The target was an effective electron mass of 0.527 mₑ, within 0.030 mₑ, and the candidates were 12 crystals that contain yttrium. I calculated them one at a time with AM05 in SIESTA. The structures were not relaxed in these runs, as that had already been done with PBEsol.

Earlier calculations had given the minimum direct gap for every candidate, listed below.

<table>
<tr><th>candidate</th><th>structure</th><th>minimum direct gap (eV)</th></tr>
<tr><td>YScAl2N4</td><td>Pmmm</td><td>0.6</td></tr>
<tr><td>YAlO3</td><td>cubic perovskite</td><td>3.4</td></tr>
<tr><td>YAl2GaN4</td><td>Pmmm</td><td>2.0</td></tr>
<tr><td>Y2ScGaN4</td><td>R-3m</td><td>1.3</td></tr>
<tr><td>Y3AlO6</td><td>R3</td><td>4.7</td></tr>
<tr><td>YAuO2</td><td>P6_3/mmc</td><td>2.8</td></tr>
<tr><td>KYSi2O6</td><td>I-42m</td><td>3.5</td></tr>
<tr><td>YTaO4</td><td>P2/c</td><td>4.3</td></tr>
<tr><td>YSc2InN4</td><td>Pmm2</td><td>0.6</td></tr>
<tr><td>LaYO3</td><td>P-3m1</td><td>3.9</td></tr>
<tr><td>YSc3InN5</td><td>R3m</td><td>1.2</td></tr>
<tr><td>YSc4In2N7</td><td>R3m</td><td>1.3</td></tr>
</table>

Among crystals that contain yttrium, earlier results showed minimum direct gap and effective electron mass mostly rising together: a larger minimum direct gap usually meant a larger effective electron mass. This guided the choice.

I started with YAuO2, which gave 0.451 mₑ.

The result was below the target, so the next candidate needed a larger minimum direct gap. I chose KYSi2O6 (3.5 eV), which gave 0.507 mₑ.

That was within the tolerance of the target, so this crystal was the one I was looking for.